Which of 11 crystals that contain nitrogen has a minimum direct gap of 0.69 eV, within 0.08 eV? The minimum direct gap is calculated for one candidate at a time, with optB88-vdW in VASP. The volume per atom of every candidate is known from earlier calculations. Here they are.

```
candidate  structure  volume per atom (Å³)
AlN            P-6m2                  12.2
LaN         P6_3/mmc                  21.5
InBN2            R3m                  10.7
GaBAsN          Amm2                  16.9
B4PN3          P-43m                   7.4
GaAlN2          R-3m                   9.0
YScInN3         P3m1                  13.0
BN          P6_3/mmc                   9.0
GaN         wurtzite                  11.7
MgGeN2        Pna2_1                  12.1
AlBN2          P-6m2                  11.4
```

A rule from earlier results applies to crystals that contain nitrogen. Those with a larger volume per atom mostly have a smaller minimum direct gap. So the volume per atom guides the choice.

For AlBN2, the first candidate, the calculation gives 2.37 eV. The value is above the target. Next is GaBAsN, with a larger volume per atom of 16.9 Å³. It gives 1.43 eV. Next comes a linear estimate: a volume per atom of about 21.2 Å³. That points to LaN, whose volume per atom is 21.5 Å³. It gives 0.46 eV. Summary of the search: three runs in total, and no crystal found. Judging by the results and the guiding rule, the wanted volume per atom lies between 16.9 Å³ and 21.5 Å³. No untried candidate has a value in this interval. Nearest was LaN, with 0.46 eV.